We search for the strain along [110] under uniaxial stress at which the density of BaBiBrO2 (I4mm) equals 6.95 g/cm³ within 0.01 g/cm³, using PET-OMAD-S in UPET 0.3.1. Runs can only be done at -2, -1, 0, +1 and +2 %. Nothing in between is available.

We start at 0 % and obtain 6.91 g/cm³. The value so far is too low. Since stretching a crystal usually lowers its density, the next run moves to −2 %, which gives 6.98 g/cm³. A straight line through the last two runs reaches the target at about −1.1 %. The nearest available setting is −1 %, which gives 6.95 g/cm³. This meets the tolerance, which ends the search after three runs.